A longitudinal speed of sound of 5.9 km/s, to within 0.1 km/s, is sought among 10 crystals that contain oxygen. Each candidate in turn is calculated with CHGNet 0.3.0 in the chgnet package. Known values of mean atomic mass for the candidates are as follows.

| candidate | mean atomic mass (u) |
|---|---|
| VGaO4 (Cmmm) | 30.8 |
| Li2NbVO6 (R3) | 25.4 |
| Sr4MnCuO6 (C2/m) | 47.1 |
| Mg5CoO6 (P3m1) | 23.0 |
| Ba2ZrO4 (I4/mmm) | 61.4 |
| ZrHfTa2O8 (C222) | 63.3 |
| SrMgMoPbO6 (I-4) | 51.1 |
| Ni3Cu2SbO8 (R-3m) | 39.5 |
| LiNbO3 (R3c) | 29.6 |
| SrZrO3 (cubic perovskite) | 45.4 |

Previous work on crystals that contain oxygen shows that a higher mean atomic mass usually goes with a lower longitudinal speed of sound. Within crystals that contain oxygen, this serves as a guide when choosing which candidate to calculate.

The first calculation, for Sr4MnCuO6, yields 5.3 km/s. Too low, so the search moves to a lower mean atomic mass. Ni3Cu2SbO8, at 39.5 u, yields 4.6 km/s. With Ni3Cu2SbO8 the result moves the wrong way, so the mean atomic mass is only a rough guide. The search continues from here. Since the result falls short of the target, Li2NbVO6 is chosen next for its lower mean atomic mass of 25.4 u. Its value is 5.8 km/s. The search therefore ends here, after three runs, with this crystal as the answer.